For GaInSeS (P-6m2), we search for the biaxial strain in the (0001) plane that brings the density to 4.751 g/cm³. A result within 0.010 g/cm³ counts as a match. The method is r2SCAN+D4, and the program is the unnamed code. The runs are limited to -1.5, -0.75, 0, +0.75 and +1.5 %.

At -0.75 %, the first run gives 4.848 g/cm³.

It is known that stretching a crystal usually lowers its density. The current value is too high, so the next setting was +0.75 %. This run gave 4.753 g/cm³.

This is within the tolerance, and the search is finished.